This entry records a search for the biaxial strain in the (001) plane at which Be2GeSnAs4 (I-4) attains a minimum direct gap of 0.836 eV to within 0.005 eV, using PBEsol in GPAW. Structural relaxation was done separately, with HSE06, prior to the calculations reported here. For this question the available runs cover -1, 0, +1 and +2 % only.

The first run, at 0 %, gives 0.936 eV.

The result is above what is sought. To learn which way the setting should change, a second calculation is done at +2 %, which gives 0.838 eV. The value is close enough to the target of 0.836 eV, which ends the search after two runs.